## Searching crystals of two elements for a chosen effective hole mass

Among 12 crystals of two elements, we look for one with an effective hole mass of 0.56 mₑ, within 0.03 mₑ. We calculate candidates one by one with LAK in VASP.

We already know the band gap of each candidate from previous calculations. The values are as follows.

```
candidate          band gap (eV)
SnC7 (P-43m)                 1.8
MgS (rock salt)              3.7
Pb2O3 (P2_1/c)               1.3
CdSe (wurtzite)              1.3
MgS (wurtzite)               4.6
Si3N4 (P6_3/m)               5.4
MgSe (rock salt)             2.6
CaS (rock salt)              3.1
Si9Sn (I-4m2)                0.8
GaN (wurtzite)               2.5
GaP (wurtzite)               2.1
InP (zinc blende)            1.3
```

For crystals of two elements, earlier results link a larger band gap to a larger effective hole mass in most cases. We let this steer the search.

Our first choice, GaN, yields 0.45 mₑ.

Too low. A larger band gap should help, so we try MgSe (2.6 eV) and get 0.44 mₑ.

Contrary to the rule of thumb, MgSe takes us further from the target. Clearly, the band gap is not all that counts. We need a higher value, so we choose CaS, with a larger band gap of 3.1 eV. Its result is 0.56 mₑ.

This crystal meets the requirement, and we end the search.